This section describes a search for the biaxial strain in its plane that brings the minimum direct gap of Ga5In3Se8 (single layer) to 1.603 eV, with a tolerance of 0.030 eV. All runs use LDA in GPAW. No setting other than -2, -1, 0, +1 and +2 % can be used in a run.

The search is started at +2 %, where 1.439 eV is found. Because the first run was placed at the end of the available range and its value was too low, the search is restricted to the settings on one side. The next run uses +1 %, and 1.608 eV is obtained. With this result inside the tolerance, the search is complete after two runs. For a result of exactly 1.603 eV, interpolation between the runs gives a setting of approximately +1.03 %.